Aim of this series: the biaxial strain in the (0001) plane giving IrRu (WC type) a volume per atom of 14.007 Å³ within 0.040 Å³, found from runs with PBE in CP2K. The runs were limited to -3, -2, -1 and 0 %. No other settings were possible.

Run 1 was made at −2 % and gave 13.689 Å³. The value so far was too low. Since stretching a crystal usually gives it more volume, the next run used −1 %, on the side this pointed to, and gave 13.894 Å³. Fitting a straight line to the last two runs gave about −0.4 %. The closest setting on hand, 0 %, was run next and gave 14.098 Å³. Neither −1 % nor 0 % gave a result within the tolerance, although the target of 14.007 Å³ fell between them and no setting lay between the two. The nearest result was 14.098 Å³, from 0 %. Interpolating linearly between them gave an estimate of about −0.4 %.